**Identification of a crystal with a specified effective hole mass among crystals of four elements**

Among 12 crystals of four elements, a crystal with an effective hole mass of 3.28 mₑ ± 0.10 mₑ is sought. Candidates are calculated one after another using GPAW 26.7.0 at the PBE+D3(BJ) level.

Values of band gap from earlier calculations are given for all candidates in the following table.

```
candidate     structure  band gap (eV)
Al2Ga3As4P           Cm           1.23
GaIn3Se3S            Cm           0.51
SiGe2Pb3Cl18        R32           2.09
NaBH4O4          P2_1/c           5.17
Mo3TeSe4S            Cm           0.68
AlPSe2S2            P-4           1.64
Al3B3P2N4          Amm2           0.95
AlGa2InS4          P3m1           1.05
Mo2TeSeS2            Cm           0.51
W2Mo2Se5S3           Pm           0.73
PtSnSeS3             Pm           0.46
BaAuTeF          P4/nmm           0.74
```

In earlier results for crystals of four elements, the band gap and the effective hole mass mostly rise together: a larger band gap goes with a larger effective hole mass. This trend is used in selecting the next candidate. AlPSe2S2 was calculated first and yielded 0.96 mₑ. To bring the value up, the next pick had a larger band gap. It was SiGe2Pb3Cl18, whose band gap was 2.09 eV, and the result was 3.32 mₑ. The result lies within the tolerance, and the crystal is taken as the one that was looked for.